## Screening crystals of four elements for a target mean nearest-neighbour distance

This search goes through 12 crystals of four elements, calculating the mean nearest-neighbour distance of each in turn with PBEsol in VASP, until one reaches 2.44 Å within 0.02 Å. The table below lists the mean atomic mass of each candidate, which is already known.

| candidate | mean atomic mass (u) |
|---|---|
| CdAg2SnS4 (Ama2) | 71.9 |
| Nd2HgGeO6 (P4/mmm) | 65.8 |
| Al5AsP2N2 (I-4m2) | 30.0 |
| La4Zr2SiO12 (R-3) | 50.4 |
| Y2ScAlN4 (P2/m) | 38.2 |
| MnFe3NiPt3 (P2/m) | 108.3 |
| Al2Cu2S3O (Pm) | 36.7 |
| NaAgH2O2 (Pm) | 27.5 |
| AgAuBrCl (P3m1) | 105.0 |
| Ta2NbPC2 (Pm) | 85.0 |
| Al2In2Sb3As (Pm) | 90.5 |
| ZnCu2PbSe4 (I-42m) | 89.4 |

For crystals of four elements, a higher mean atomic mass has mostly gone with a larger mean nearest-neighbour distance in earlier results. The choice is guided by that.

With NaAgH2O2 as the starting point, the result is 1.44 Å. That is too low, so a crystal with a higher mean atomic mass is next: MnFe3NiPt3, whose mean atomic mass is 108.3 u. It gives 2.56 Å. Linear estimate: a mean atomic mass near 99.6 u. The closest remaining candidate is AgAuBrCl at 105.0 u, which yields 2.55 Å. Above target, so the search moves to a lower mean atomic mass: Al2In2Sb3As at 90.5 u gives 2.64 Å. This time the rule fails: Al2In2Sb3As moves away from the target, so more than mean atomic mass is at play. The search proceeds. Since the result exceeds the target, CdAg2SnS4 follows, with a lower mean atomic mass of 71.9 u, and yields 2.45 Å. With a result matching 2.44 Å, this crystal is the one looked for. It took five runs.